Which of 9 crystals that contain selenium has a maximum zone-centre phonon frequency without LO shift of 322 cm⁻¹, within 6 cm⁻¹? The candidates were calculated one at a time with PET-OMat-S in UPET to answer this.

Known values of the mean atomic mass for all candidates are collected in the following table.

| candidate | structure | mean atomic mass (u) |
|---|---|---|
| Mg3ZnSe4 | R-3m | 56.8 |
| LiVSe2 | R-3m | 54.0 |
| Ge4TeSe2S | Pmmm | 76.0 |
| Pb5Se3S2 | R-3m | 133.7 |
| Cu2GePbSe4 | I-4 | 90.4 |
| Zn6Te3Se2S | Pm | 80.4 |
| Al4HgAs4Se | R3m | 68.7 |
| Ge3PbTe2SeS | Pm | 98.9 |
| BiSbTe2Se | Imm2 | 133.0 |

Among crystals that contain selenium, a higher mean atomic mass has mostly gone along with a lower maximum zone-centre phonon frequency without LO shift in earlier results, which served as a guide in this search.

Zn6Te3Se2S is taken first, and its maximum zone-centre phonon frequency without LO shift comes to 269 cm⁻¹. Being too low, the result leads to Mg3ZnSe4, a candidate with a lower mean atomic mass of 56.8 u. Its calculation gives 320 cm⁻¹. This is the crystal that was sought, and the search ends here.